For InP (zinc blende), the question is which biaxial strain in the (001) plane gives an in-plane stress of 2.44 GPa, to within 0.30 GPa. It is answered with Vashishta calculations in LAMMPS 22 Jul 2025. The choice of setting is confined to -3, -1.5, +1.5 and +3 %.

At -1.5 %, the first result is -1.49 GPa.

The value so far is too low. Since more stretching needs more tensile stress, the next setting is +3 %, which gives 2.32 GPa.

The result is close enough to the target, and no further runs are needed.